# A search over pressure for a given lattice parameter b in HfWO5 (Pmn2_1)

At what pressure does the lattice parameter b of HfWO5 (Pmn2_1) come to 3.89 Å, within 0.01 Å? Calculations with r2SCAN in VASP will settle this. It is worth stating the constraint explicitly: the only settings available for runs are 0, 4, 8 and 16 GPa.

The first calculation is done at 0 GPa. It gives 3.93 Å.

The value so far is too high. Since pressure usually shortens the lattice parameters, the next setting should lie on the side this indicates, and so we take 4 GPa, which gives 3.89 Å.

The result is close enough to the target of 3.89 Å, and no further runs are needed.